At which share of Sc replaced by Lu does the mean nearest-neighbour distance of ScS (rock salt) reach 2.65 Å, within 0.01 Å? Calculations with r2SCAN in the unnamed code answer this. The calculations are limited to 0, 25, 50, 75 and 100 %.

First result: 2.68 Å, at 100 %.

Since the first run was already at an end of the range and came out too high, all remaining settings lie on one side. 50 % is next and gives 2.65 Å.

That is within tolerance, so no further run is needed. The search took two runs.